### Determination of the share of Si replaced by Al at which TiSi2 (Cmcm) attains a prescribed density of states near the Fermi level

Runs at different values of the share of Si replaced by Al were performed with AM05 in SIESTA in order to bring the density of states near the Fermi level of TiSi2 (Cmcm) to 0.349 states/eV per atom, within 0.030 states/eV per atom. The structures used here were obtained from a previous relaxation with PBEsol. The set of settings for which runs are possible is limited to 0, 37.5, 50, 75 and 100 %.

At 0 %, a value of 0.278 states/eV per atom is obtained.

A value that was too low was obtained at the extreme setting used first, so that only one side of the range was left to be searched. The calculation with 37.5 % gave 0.438 states/eV per atom.

Neither 0 % nor 37.5 % gives a result within the tolerance of the target, although these neighbouring settings bracket 0.349 states/eV per atom. The closest result is that of 0 %, 0.278 states/eV per atom. By linear interpolation, the target would be reached at about 17 %.